### A search of crystals of space group I-4 for a specified band gap

We search among 14 crystals of space group I-4 for a crystal with a band gap of 1.120 eV, within 0.100 eV. We calculate the band gap for one candidate at a time with PBEsol in GPAW 26.7.0. Earlier calculations give the following values of volume per atom for the candidates.

```
candidate   volume per atom (Å³)
ZrHf2TiO8                 10.807
MgCdSi2P4                 20.842
ZrSnSe4                   30.110
Be2GeSnP4                 18.471
MgAg2GeS4                 21.819
CdNiCl4                   26.500
SrMo2PbO8                 14.494
Sr2WMoO8                  14.391
CaCdMo2O8                 12.456
BaMgWMoO8                 13.712
Li2GePbS4                 23.743
In2HgSe4                  28.135
Cu2HgSnTe4                29.420
Ga2CuAuSe4                23.034
```

The choice of candidates follows a trend seen in earlier results for crystals of space group I-4. In these, a larger volume per atom usually comes with a smaller band gap. The search begins with MgCdSi2P4, which yields 1.326 eV. Since the result is too high, the next candidate has a larger volume per atom. MgAg2GeS4 (21.819 Å³) gives 1.092 eV. This crystal is therefore the one we look for, and the search ends.